Sought is the uniaxial strain along z at which ZnS (zinc blende) has a pressure of -1.14 GPa (within 0.10 GPa). Calculations with PBEsol in the unnamed plane-wave code are used for this. Runs may be carried out at -3, -2.5, -2, -1.5, -1, -0.5, +0.5, +1, +1.5, +2, +2.5 and +3 %, and at no other settings.

A starting run at +3 % yields -2.21 GPa. It is known that stretching a crystal lowers the pressure in it. With the current value too low, the search was therefore moved to +2.5 %, which gave -1.87 GPa. The last two runs are joined by a straight line, which meets the target at about +1.43 %. The nearest setting, +1.5 %, gives -1.15 GPa. Since the tolerance is satisfied, the search stops at this point, after three runs.